The task is to find the biaxial strain in the (110) plane that brings the strain normal to the plane of SrF2 (fluorite) to -1.3 %, within 0.1 %. Each run uses PBEsol in VASP 6.6.1. Only the settings -1.5, -0.75, +0.75 and +1.5 % are available for this search.

At -0.75 %, the first calculation gives 0.7 %. The current value is too high. It is known that a crystal that is stretched in a plane usually gets thinner across it. This points the search to +1.5 %, and the run there gives -1.3 %. This meets the target of -1.3 % within the tolerance, so no further run follows.